Among 16 crystals that contain aluminium, one with a bulk modulus of 64.89 GPa within 6.00 GPa is the goal. We compute the bulk modulus candidate by candidate with PBEsol in the unnamed plane-wave code. Earlier calculations give the formation energy of each candidate, as the table below lists.

| candidate | formation energy (eV/atom) |
|---|---|
| Ti4AlSiN2 (P-6m2) | -1.3350 |
| AlIn2AsP2 (P3m1) | -0.2750 |
| LiAlO2 (R-3m) | -2.7940 |
| NbAl3Ni2 (P4/mmm) | -0.5617 |
| Al2Ga2InN5 (Imm2) | -0.7763 |
| Al2In3P5 (I-4m2) | -0.3405 |
| AlGaBiAs (P3m1) | -0.0804 |
| Al2PtW (P4/mmm) | -0.4204 |
| Al2In3As5 (Imm2) | -0.2849 |
| Al7Ru (Cmmm) | -0.1731 |
| NbAl5Ir2 (I4/mmm) | -0.6417 |
| Ti3Al3C5 (P6_3/mmc) | -0.5122 |
| ZnAl4Ni (I422) | -0.2312 |
| V3Al2WC2 (P3m1) | -0.4664 |
| Al2Ir (P-62m) | -0.7549 |
| Al3InSb3As (Pm) | -0.1412 |

Earlier results for crystals that contain aluminium show that those with a higher formation energy mostly have a lower bulk modulus, and this guides the choice of the next candidate. First in line is V3Al2WC2, with a calculated bulk modulus of 192.62 GPa. Too high, so we pick a crystal with a higher formation energy. The choice is AlGaBiAs, at -0.0804 eV/atom, which gives 52.25 GPa. The linear estimate from the two latest results points to a formation energy near -0.1152 eV/atom. The closest remaining candidate is Al3InSb3As, at -0.1412 eV/atom, which yields 53.74 GPa. Since the value is too low, the search moves to AlIn2AsP2, whose formation energy is lower at -0.2750 eV/atom. Its result is 68.18 GPa. With this result, the search has found the crystal it looks for.